Target: an effective electron mass of 0.835 mₑ, within 0.030 mₑ, among 10 crystals of three elements. Each candidate is calculated in turn with mTASK in VASP. The crystal structures had been relaxed with HSE06 before these calculations. From earlier calculations, the band gap of each candidate is:

| candidate | band gap (eV) |
|---|---|
| YInO3 (R3c) | 4.519 |
| CdSnO3 (R3c) | 2.411 |
| SrSnO3 (Imma) | 3.352 |
| AlCuO2 (R-3m) | 2.647 |
| Ag2SiTe3 (Cmc2_1) | 1.382 |
| SnSiO4 (P321) | 4.296 |
| Ba3SnO4 (Amm2) | 3.234 |
| ScAgO2 (R-3m) | 3.096 |
| Hf2CN4 (P-3m1) | 3.393 |
| LiScO2 (R-3m) | 6.027 |

For crystals of three elements, earlier results link a larger band gap to a larger effective electron mass in most cases. The choice of candidates follows that trend.

1. The first candidate is LiScO2, and its effective electron mass comes out as 1.489 mₑ.
2. The value is above target. A smaller band gap should help, so SnSiO4 (band gap 4.296 eV) was run next and gives 0.854 mₑ.

The crystal meets the requirement, so no further candidates are checked. Total: two runs.